The aim is to find the biaxial strain in the (001) plane that brings the density of Zr6Al2CO (C2/m) to 6.115 g/cm³ within 0.010 g/cm³, using LDA calculations performed in CP2K. The available runs are restricted to the settings -1.2, 0, +1.2 and +2.4 %.

The first run, at 0 %, gives 6.214 g/cm³. It is known that stretching a crystal usually lowers its density. With the present value too high, the appropriate next setting is +2.4 %, and it gives 6.024 g/cm³. From the last two runs, a linear estimate puts the target at approximately +1.3 %. The next run is therefore at +1.2 %, the nearest setting available, and gives 6.118 g/cm³. The result agrees with the target of 6.115 g/cm³ within the tolerance, so no further run is needed.

All calculations are collected in the following table, in order of execution.

```
strain (%)  density (g/cm³)
0                     6.214
2.4                   6.024
1.2                   6.118
```